Selecting one of the films that contain aluminium by its ionisation energy

I am looking for a crystal among 12 films that contain aluminium whose ionisation energy is 5.94 eV, give or take 0.04 eV. Each candidate is calculated separately with r2SCAN+D3(BJ) in GPAW. All structures used here had already been relaxed with PBE. From earlier calculations I already have the band gap of every candidate. They are listed here.

| candidate | crystal structure | film | band gap (eV) |
|---|---|---|---|
| AlGa2As3(010) | Imm2 | 18.3 Å | 1.3 |
| AlB2AsP2(11-20) | P3m1 | 3.5 Å | 1.8 |
| AlN(110) | zinc blende | 4.7 Å | 2.1 |
| Al5Ga5As6P4(11-20) | – | 10 Å, P at the surface | 1.2 |
| Al5Ga5Sb4As6(11-20) | – | 10 Å, Sb at the surface | 0.6 |
| GaAlN2(11-20) | P3m1 | 7.9 Å | 2.5 |
| Al2GaP2N(100) | I-4m2 | 7.3 Å | 1.3 |
| Al5In2N7(0001) | – | 15 Å, In at the surface | 0.4 |
| Al2GaP3(100) | I-4m2 | 7.8 Å | 1.7 |
| Al3AsP2(100) | Pmn2_1 | 9.9 Å | 1.3 |
| GaAlAs2(11-20) | – | 10 Å, As at the surface | 1.1 |
| Al2CS(11-20) | R3m | 6.9 Å | 1.4 |

Among films that contain aluminium, a larger band gap has mostly gone with a higher ionisation energy in earlier results, so I chose the next candidate on that basis. The first candidate is GaAlAs2(11-20), with an ionisation energy of 5.44 eV. The value lies below the target, which points to a larger band gap. The next candidate is Al2CS(11-20), with 1.4 eV, and it yields 4.99 eV. Contrary to the rule, Al2CS(11-20) ends up further from the target. Band gap does not decide everything, and the search goes on. Since the result is below the target, I picked a crystal with a larger band gap: AlN(110), at 2.1 eV. It gives 5.37 eV. Below the target, so next comes GaAlN2(11-20), whose band gap is larger at 2.5 eV. It gives 5.93 eV. That matches the target of 5.94 eV, and the search ends after four runs.